### Finding the wanted maximum zone-centre phonon frequency without LO shift among crystals of space group P-43m

I search 12 crystals of space group P-43m for a maximum zone-centre phonon frequency without LO shift of 622.05 cm⁻¹, within 10.00 cm⁻¹. Each candidate gets its own PBEsol calculation in VASP 6.6.1.

From earlier calculations, the candidates have the following values of volume per atom.

```json
[
  {"candidate": "NbCu3Se4", "volume per atom (Å³)": 21.885},
  {"candidate": "Mg4Se3S", "volume per atom (Å³)": 25.197},
  {"candidate": "Li3GaPbTe4", "volume per atom (Å³)": 30.438},
  {"candidate": "Ga4AsN3", "volume per atom (Å³)": 13.818},
  {"candidate": "NbCu3S4", "volume per atom (Å³)": 19.957},
  {"candidate": "NbAu3Se4", "volume per atom (Å³)": 26.888},
  {"candidate": "Mg3PbSe4", "volume per atom (Å³)": 29.065},
  {"candidate": "KSrIn3P4", "volume per atom (Å³)": 29.441},
  {"candidate": "LiGaF4", "volume per atom (Å³)": 12.574},
  {"candidate": "Mg3Ag2Se4", "volume per atom (Å³)": 24.798},
  {"candidate": "NbAg3Se4", "volume per atom (Å³)": 28.142},
  {"candidate": "Al4P3N", "volume per atom (Å³)": 17.366}
]
```

For crystals of space group P-43m, earlier results show the maximum zone-centre phonon frequency without LO shift mostly falling as the volume per atom rises. I use this to pick the next candidate. First comes Al4P3N. Its maximum zone-centre phonon frequency without LO shift is 517.65 cm⁻¹. The result falls short, so a crystal with a smaller volume per atom comes next. For LiGaF4 (12.574 Å³) I get 619.75 cm⁻¹. It falls within the tolerance, so this crystal is the one, found after two runs.